Screening crystals that contain lead for a crystal with a given bulk modulus

We search among 9 crystals that contain lead for a crystal with a bulk modulus of 104.8 GPa, within 6.0 GPa. We calculate the bulk modulus for one candidate at a time with MACE-MPA-0 in MACE.

For each candidate, the formation energy is known from earlier calculations, as the following table shows.

| candidate | structure | formation energy (eV/atom) |
|---|---|---|
| LiRePb2O6 | Fm-3m | −1.6040 |
| SnPbSeS | Pmm2 | −0.4859 |
| Cd2Pb2Te2SeS | P1 | −0.4367 |
| GePb9 | R3m | 0.2979 |
| SrHf2PbS6 | Amm2 | −1.4095 |
| HfAl2PbO6 | P4/mmm | −2.6248 |
| PbSbPO6 | P312 | −1.7320 |
| BaNb2PbO6 | Fm-3m | −2.4844 |
| CdPb2Se2S | Immm | −0.5313 |

The choice of candidates follows a trend seen in earlier results for crystals that contain lead. In these, a higher formation energy usually comes with a lower bulk modulus. The search begins with SrHf2PbS6, which yields 53.1 GPa. A lower formation energy should raise the result, so we calculate BaNb2PbO6, with −2.4844 eV/atom, and find 166.9 GPa. A straight line through the last two results puts the target at a formation energy of about −1.8978 eV/atom. Of the remaining candidates, PbSbPO6 comes closest (−1.7320 eV/atom) and gives 106.7 GPa. This crystal fulfils the criterion, which concludes the search.